This search goes through 10 crystals of space group P2_1/m that contain germanium to find one with a mean nearest-neighbour distance of 2.4102 Å, within 0.0060 Å. The mean nearest-neighbour distance is calculated for one candidate at a time, using SevenNet-0 in SevenNet.

Known mean atomic mass of the candidates:

```
candidate   mean atomic mass (u)
NiRuSiGe                   65.12
GeSnO4                     42.56
Ni4Si3Ge                   48.96
NiPtGe2                    99.76
Si2GeP4                    36.10
CoNiSiGe                   54.59
NiPd2IrGe2                101.50
NiPdSiGe                   66.46
NiPdGe2                    77.59
VMoGe4                     72.90
```

To choose among the candidates, we lean on earlier results for crystals of space group P2_1/m that contain germanium. In those, a higher mean atomic mass mostly came with a larger mean nearest-neighbour distance.

We start with GeSnO4, which gives 1.9456 Å.

The result is below the target, so we move to a higher mean atomic mass and try NiPtGe2, at 99.76 u. It gives 2.4162 Å.

This is close enough to the target of 2.4102 Å, so the search ends with this crystal after two runs.